### Screening single layers for a target work function

Task: find which of 17 single layers has a work function of 7.7 eV, within 0.1 eV. Work function is calculated one candidate at a time with vdW-DF-cx in SIESTA.

Earlier calculations give the mean nearest-neighbour distance for each candidate:

```
candidate  mean nearest-neighbour distance (Å)
VMoSe4                                  2.5174
ZrTeSe                                  2.7594
Mn2FeO6                                 1.8918
CoO2                                    1.8666
ZrMo2S6                                 2.4487
VWMoS6                                  2.3836
VPt2Se6                                 2.5390
FeNiBr4                                 2.5575
NiCuBr4                                 2.5344
ZrWS4                                   2.4574
In2Te3                                  2.9463
VPt2Te6                                 2.7153
TaIN                                    2.3548
Sb                                      2.8619
TaWS4                                   2.4326
HfMoSe4                                 2.6004
CoCl2                                   2.4119
```

In earlier results for single layers, the mean nearest-neighbour distance and the work function mostly move in opposite directions. A candidate with a larger mean nearest-neighbour distance is therefore expected to have a smaller work function. First run: VPt2Te6, giving 4.7 eV. Mn2FeO6 follows, chosen for its smaller mean nearest-neighbour distance of 1.8918 Å. Result: 7.3 eV. The result is below target. Next is CoO2, with a smaller mean nearest-neighbour distance of 1.8666 Å, giving 7.7 eV. The target is met within the tolerance, and this crystal ends the search.